# On the biaxial strain in the (111) plane required for a given in-plane stress of CeO2 (fluorite)

Calculations with PBEsol, performed in GPAW 26.7.0, are used to determine the biaxial strain in the (111) plane at which CeO2 (fluorite) attains an in-plane stress of -2.5 GPa, to within 0.5 GPa. The set of settings at which calculations were possible is limited to -2, -1, +1 and +2 %.

The first calculation, at +2 %, gives 4.5 GPa.

At this stage the result is too high. It is known that more stretching needs more tensile stress, and the search therefore moves to +1 %. This setting gives 2.4 GPa.

Drawing a straight line through the two most recent results suggests about -1.3 %. The run is therefore made at -1 %, the nearest available setting, and yields -2.7 GPa.

With this result inside the tolerance, the search is complete after three runs.